**Exercise: tuning the density of Ba2ZrTiO6 (Fm-3m) through the pressure**

Exercise: find the pressure for which the density of Ba2ZrTiO6 (Fm-3m) equals 6.390 g/cm³ to within 0.020 g/cm³. We use PBE, as implemented in VASP 6.6.1. The allowed settings are 0, 2.5, 5, 7.5 and 10 GPa, and no others.

A first calculation at 0 GPa yields 6.048 g/cm³.

Physics helps here: pressure raises the density. The current value is too low. So we move to 2.5 GPa. Its result is 6.142 g/cm³.

The linear estimate is 9.1 GPa. Of the available settings, 10 GPa is nearest. It yields 6.399 g/cm³.

The value matches the target within the tolerance. The search is complete after three runs.

The table that follows repeats each run described above. The runs are given in the order in which they were made.

```json
[
  {"pressure (GPa)": 0, "density (g/cm³)": 6.048},
  {"pressure (GPa)": 2.5, "density (g/cm³)": 6.142},
  {"pressure (GPa)": 10, "density (g/cm³)": 6.399}
]
```